The goal is to find, among 12 crystals with the half-Heusler structure, a crystal with a maximum zone-centre phonon frequency without LO shift of 262.1 cm⁻¹. A deviation of 5.0 cm⁻¹ is accepted. The maximum zone-centre phonon frequency without LO shift of each candidate is computed separately with PBEsol in VASP. Earlier calculations provide one volume per atom per candidate. The table lists these values.

```
candidate  volume per atom (Å³)
GaInPt                     19.6
AlCoCu                     13.6
ScPtSb                     21.0
ZnAlPt                     17.0
YPtSb                      23.2
InCuGe                     19.6
CaMgGe                     25.2
VFeSb                      15.6
TaIrGe                     17.7
ZrPtGe                     19.2
AlCuRu                     14.7
LaPtSb                     25.8
```

For crystals with the half-Heusler structure, earlier results link the volume per atom and the maximum zone-centre phonon frequency without LO shift. Where the volume per atom is larger, the maximum zone-centre phonon frequency without LO shift is mostly lower. This guides the selection.

1. First, VFeSb is calculated. The result is 283.4 cm⁻¹.
2. Too high, so we move to a larger volume per atom. The candidate is TaIrGe, at 17.7 Å³. The calculation yields 209.5 cm⁻¹.
3. The target is estimated at a volume per atom of about 16.2 Å³ by a straight line through the last two points, and ZnAlPt, with 17.0 Å³, is the closest remaining choice. It gives 262.5 cm⁻¹.

This is the crystal that was looked for. No further candidates need to be checked.